## Matching a wanted formation energy among crystals that contain indium

Here the question is which crystal among 9 crystals that contain indium reaches a formation energy of −1.21 eV/atom, within 0.05 eV/atom. We calculate the formation energy candidate by candidate with PBEsol in GPAW 26.7.0.

The mean atomic mass of every candidate is known in advance and is given in the following table.

| candidate | structure | mean atomic mass (u) |
|---|---|---|
| Sc2Al3InN6 | Cm | 30.81 |
| LaIn2Fe | Cmmm | 106.10 |
| HfInFeCo | F-43m | 102.02 |
| LaV2InO8 | I-4m2 | 40.30 |
| TaInSe2S2 | P2_1/c | 86.31 |
| GaIn2S3 | P-3m1 | 65.92 |
| YSc3InN5 | Cm | 40.86 |
| GaIn4Sb5 | Imm2 | 113.78 |
| Li2GaInS4 | I-42m | 40.83 |

The choice of candidates is guided by earlier results for crystals that contain indium, in which a higher mean atomic mass mostly comes with a higher formation energy. Our first choice is GaIn2S3. Its formation energy is −0.47 eV/atom. Because the value is above the target, we look for a lower mean atomic mass and take Sc2Al3InN6 (30.81 u). Its result is −1.21 eV/atom. This matches the target of −1.21 eV/atom, so the search stops after two runs.